Calculations with CHGNet 0.3.0 in the chgnet package serve to find the pressure that brings the volume per atom of Ba2ZrSnO6 (P4/mmm) to 14.16 Å³, to within 0.10 Å³. Calculations are available only at 0, 3, 6 and 12 GPa, so the answer must be chosen from these settings.

A first calculation at 12 GPa yields 13.99 Å³.

It is known that pressure lowers the volume per atom. The present value is too low, so the search moves to 6 GPa and obtains 14.48 Å³.

Neither 6 GPa nor 12 GPa reaches 14.16 Å³ within the tolerance, although their results enclose it and the two settings are neighbours. The better of them is 12 GPa, giving 13.99 Å³. A straight line between their results meets the target at about 9.9 GPa.